Target maximum atomic spin moment for CoCu (WC type): scan of thickness of a film with (11-20) faces

Sought: the thickness of a film with (11-20) faces at which CoCu (WC type) has a maximum atomic spin moment of 1.821 μB, within 0.004 μB. Calculations with PBEsol in VASP. Only the settings 3.7, 4.9, 6.1 and 7.4 Å are available for runs.

The first run, at 3.7 Å, gives 1.872 μB.
6.1 Å is tried next, as the first run, made at the outermost setting, came out too high and left settings on one side only. Result: 1.809 μB.
The target lies between the results at 3.7 Å and 6.1 Å, so next 4.9 Å: 1.819 μB.
The search is complete after three runs, as this result lies within tolerance.